## Selecting from crystals that contain gallium by band gap

We search 13 crystals that contain gallium for a band gap of 1.43 eV. The tolerance is 0.08 eV. Candidates are calculated one after the other with LDA in CP2K 2026.2. Before these calculations, all structures had been relaxed with PBEsol.

The table lists the mean atomic mass of each candidate, which is already known.

```
candidate,structure,mean atomic mass (u)
TiGa3,I4/mmm,64.3
Al2Ga,C2/c,41.2
Ga5As2P3,R3m,59.1
Sc2GaN3,P-3m1,33.6
AlGa3As2P2,R3m,56.0
Al7GaP8,R3m,31.6
Al3Ga2In2P7,I-4m2,47.6
Ga6Sb3AsP2,P3m1,76.7
GaIn3Te2Se2,C2,103.4
GaN,wurtzite,41.9
GaIn,CsCl type,92.3
ZnGa4Ni,C2/m,67.2
Al7GaN8,Cm,23.2
```

This trend holds for crystals that contain gallium in earlier results: a higher mean atomic mass mostly means a smaller band gap. It guides the next choice. The search begins with Ga5As2P3, which gives 0.87 eV. Below the target, the search moves to a lower mean atomic mass and takes Al3Ga2In2P7 (47.6 u). This gives 1.48 eV. This crystal matches the target of 1.43 eV. No further candidates are needed.